Suppose we need the volume per atom of Fe7NiPt8 (Cmmm) to be 12.903 Å³, to within 0.030 Å³. At which pressure does that happen? Calculations with PET-OMat-S in UPET 0.3.1 can tell us. Keep in mind that runs can only be done at the following settings: 0, 4, 8 and 16 GPa.

At 0 GPa, the first run comes out at 13.030 Å³.
So far the value is too high. Since pressure lowers the volume per atom, the next setting should lie on the side this points to, so we try 8 GPa. It gives 12.755 Å³.
From the last two runs, a linear estimate puts the target at roughly 3.7 GPa. We take 4 GPa, the nearest available setting, and obtain 12.900 Å³.
Since this lies within the tolerance, no further runs are needed.